Exercise: which of 9 crystals that contain scandium has an elastic constant C11 of 71.86 GPa, within 7.00 GPa? The elastic constant C11 is calculated with SevenNet-0 in SevenNet 0.13.0, one candidate at a time. The table lists the mean nearest-neighbour distance for each candidate. These values come from earlier calculations.

| candidate | mean nearest-neighbour distance (Å) |
|---|---|
| Sc2TiBiO6 (R3) | 2.07 |
| Rb2ScInF6 (Fm-3m) | 2.35 |
| Sc2AlN3 (P-3m1) | 2.17 |
| ScInO3 (P3m1) | 2.14 |
| Cs2Sc2SO3 (R-3m) | 2.47 |
| Sc2Al2GeC2 (R3m) | 2.20 |
| Sc3C2Cl (P-3m1) | 2.34 |
| LiSc2Co (Heusler) | 2.80 |
| ScCuSe2 (R-3m) | 2.40 |

Earlier results for crystals that contain scandium show that those with a larger mean nearest-neighbour distance mostly have a lower elastic constant C11. We use this to choose the next candidate.

Start with ScInO3. Its elastic constant C11 is 226.16 GPa. We are too high. A crystal with a larger mean nearest-neighbour distance should help. Cs2Sc2SO3 has 2.47 Å and gives 72.80 GPa. So this is the crystal we wanted. The search took two runs.